Which of 11 crystals that contain sulfur has a Young's modulus of 93.61 GPa, within 2.00 GPa? We calculate the Young's modulus with rVV10 in the unnamed plane-wave code, one candidate at a time.

We already know the formation energy of each candidate from previous calculations. The values are as follows.

| candidate | formation energy (eV/atom) |
|---|---|
| ReTeS (R3m) | -0.01 |
| WMoS4 (P-6m2) | -0.93 |
| Ga4SeS3 (Cm) | -0.70 |
| Ge2SeS (Pm) | -0.34 |
| Bi3SbSe4S2 (Pm) | -0.40 |
| ZnHg2S3 (P1) | -0.37 |
| Ag2C2SN2O (Pm) | -0.04 |
| Cr2SiGeS6 (R3) | -0.65 |
| NbPt3S8 (P-3m1) | -0.54 |
| CSO (R3m) | -0.66 |
| Sn2Te3S (Fmm2) | -0.14 |

Among crystals that contain sulfur, a higher formation energy mostly goes with a lower Young's modulus, according to earlier results. This guides our next pick.

For ReTeS, our first candidate, the Young's modulus is 44.37 GPa.

That is too low, so we turn to a crystal with a lower formation energy: Cr2SiGeS6, with -0.65 eV/atom. It gives 59.36 GPa.

The result falls short, so we pick Ga4SeS3, whose formation energy is lower at -0.70 eV/atom. We obtain 50.12 GPa.

Ga4SeS3 goes the wrong way. The rule of thumb fails here, and other factors besides the formation energy matter. Since the value lies below the target, we move to a lower formation energy and take WMoS4, at -0.93 eV/atom. It yields 92.47 GPa.

This is the crystal we are looking for, so the search stops here.